# Matching a wanted mean nearest-neighbour distance among crystals that contain germanium

The task: find among 11 crystals that contain germanium one whose mean nearest-neighbour distance is 2.664 Å, within 0.030 Å. I worked through the candidates one at a time with rSCAN in GPAW 26.7.0. Each candidate's mean atomic mass was available before the search:

| candidate | mean atomic mass (u) |
|---|---|
| Cu2Ge (antifluorite) | 67 |
| VWGe4 (Pmc2_1) | 88 |
| SiGeO4 (Cmmm) | 27 |
| Si7Ge (Pmm2) | 34 |
| GeAs2Te3S (Imm2) | 91 |
| TaIrGe (half-Heusler) | 149 |
| SiGe (P-6m2) | 50 |
| HfGeO4 (Cmmm) | 53 |
| SiGe (Imm2) | 50 |
| GeC (P6_3mc) | 42 |
| GeSn (zinc blende) | 96 |

For crystals that contain germanium, earlier results show a clear tendency: a higher mean atomic mass mostly comes with a larger mean nearest-neighbour distance. I let this guide the choice. The first candidate is Cu2Ge, and its mean nearest-neighbour distance comes out as 2.437 Å. Since the value is too low, I chose GeSn, with a mean atomic mass of 96 u, which is higher. The result is 2.651 Å. That value is what I was looking for, so the search ends with this crystal.